Setting the density of MgGeN2 (R-3m) by means of biaxial strain in the (0001) plane

Runs with PBEsol in Quantum ESPRESSO are used to find the biaxial strain in the (0001) plane at which MgGeN2 (R-3m) reaches a density of 5.200 g/cm³. A deviation of up to 0.020 g/cm³ is accepted. Calculations are available only at -1.5, 0, +1.5 and +3 %.

The starting point is 0 %. There the value is 5.476 g/cm³. A result that is too high calls for a change of setting. The change is chosen because stretching a crystal usually lowers its density. +1.5 % is taken next. It yields 5.335 g/cm³. The straight line through the last two points gives +2.9 %. The nearest possible setting is +3 %. There the value is 5.201 g/cm³. The result matches the target of 5.200 g/cm³ within the tolerance. No further run is needed.